# Finding the biaxial strain in the (100) plane at which NiAuSn8 (C222) reaches the wanted in-plane stress

Using PBEsol in VASP, we search for the biaxial strain in the (100) plane at which the in-plane stress of NiAuSn8 (C222) equals 1.3 GPa within 0.3 GPa. At present, runs can be done only at -2.4, -1.2, +1.2 and +2.4 %.

Run 1 at -2.4 % gives -3.1 GPa. It is known that more stretching needs more tensile stress. With the value too low, the next setting is -1.2 %, and it gives -1.5 GPa. A straight line through the last two results meets the target at about +0.9 %, so we run at the nearest available setting, +1.2 %, and get 1.4 GPa. This is close enough to the target, and the search ends after three runs.